Tuning the strain normal to the plane of CrPTe3 (C2/m) by biaxial strain in the (001) plane

At what biaxial strain in the (001) plane is the strain normal to the plane of CrPTe3 (C2/m) equal to -0.9 %, within 0.2 %? We answer with rev-vdW-DF2 runs in VASP. Runs are possible only at -2, -1, +1 and +2 %.

The first run, at +2 %, gives -2.1 %. The value is too low. We know that a crystal that is stretched in a plane usually gets thinner across it, so +1 % is the setting to try, and it yields -1.0 %. This lies within the tolerance, so the search ends after two runs.